Using B3LYP in VASP 6.6.1, we calculate the band gap of 12 crystals that contain scandium one by one until a value of 2.14 eV, within 0.20 eV, turns up. Before these calculations, the structures were relaxed with LDA. The mean atomic mass of each candidate is already known and listed below:

```
candidate     structure  mean atomic mass (u)
MgSc2ZnAl2O8       Imm2                 25.83
ScAl2InN4          Pmmm                 33.72
ScAl2GaO6            R3                 26.46
ScAlMgO4           Imma                 22.89
ScInO3         P6_3/mmc                 41.55
ScAlN2            P-6m2                 24.99
ScInCu2O4          C2/m                 43.86
ScGaInN3           P2_1                 45.25
Sc3InN4            Pmmm                 38.21
ScZnAlO4           Imma                 28.76
ScInSe3        P6_3/mmc                 79.34
ScInS3         P6_3/mmc                 51.19
```

Earlier results for crystals that contain scandium point to a trend. A higher mean atomic mass mostly comes with a smaller band gap, so we pick candidates accordingly. The first candidate is MgSc2ZnAl2O8, with a band gap of 6.15 eV. The value is above the target. A higher mean atomic mass is therefore sought, and ScInS3 (51.19 u) is calculated next, giving 2.31 eV. This is the crystal we were looking for, so the search ends here.